**Finding the biaxial strain in the (0001) plane at which Ru (hcp) reaches a target basal-plane phonon-limited resistivity at 300 K**

Find the biaxial strain in the (0001) plane at which Ru (hcp) has a basal-plane phonon-limited resistivity at 300 K of 7.3 μΩ cm, within 0.1 μΩ cm. The runs use PBEsol in the unnamed code. Only the settings 0, +1, +2 and +3 % can be used for runs.

A first run at 0 % yields 6.7 μΩ cm. Too low already at the end setting: this leaves only the settings on one side. Trying +1 % next gives 7.3 μΩ cm. Close enough to 7.3 μΩ cm, within the tolerance. Done.